At which biaxial strain in the (001) plane does the volume per atom of ScAlO3 (C2/m) come to 11.102 Å³? The answer is found by calculations with PBEsol in GPAW 26.7.0. A deviation of up to 0.020 Å³ is accepted. Only the settings -1.6, -0.8, 0, +0.8 and +1.6 % are available for runs.

Run one uses 0 %. It yields 11.236 Å³. The value so far is too high. Since stretching a crystal usually gives it more volume, the next setting is taken from the side this points to. That setting is −0.8 %. It gives 11.113 Å³. The target of 11.102 Å³ is reached within the tolerance. The search stops after two runs.